Task: find the biaxial strain in the (100) plane at which the mean nearest-neighbour distance of Sc3AlN4 (Pmmm) reaches 2.1648 Å, within 0.0010 Å. Calculations use PBEsol in VASP. We can run at -0.75, 0, +0.75 and +1.5 % and at no other setting.

The first run is at 0 %. It gives 2.1573 Å. The last result was too low. The next step follows because stretching a crystal usually moves its atoms apart. It is +0.75 %, which gives 2.1625 Å. The step was too small. Going further, to +1.5 %, gives 2.1680 Å. No setting meets the tolerance. The target 2.1648 Å lies between the results for +0.75 % and +1.5 %, two neighbouring settings. Neither is close enough. The nearest is +0.75 %, with 2.1625 Å. A straight line between the two results reaches the target at about +1.06 %.